At which biaxial strain in the (001) plane does the volume per atom of Al6Co2RhRu3 (Cmmm) come to 13.08 Å³, within 0.02 Å³? This was determined from PET-OMat-S calculations in UPET. Within this study, runs can be made at -0.8, 0, +0.8 and +1.6 % and at no other setting.

At 0 %, the initial calculation yields 12.94 Å³.

At this stage the result was too low. It is known that stretching a crystal usually gives it more volume, so +0.8 % was chosen next, giving 13.07 Å³.

No further settings were tried, as this value falls within the tolerance. The search thus required two runs.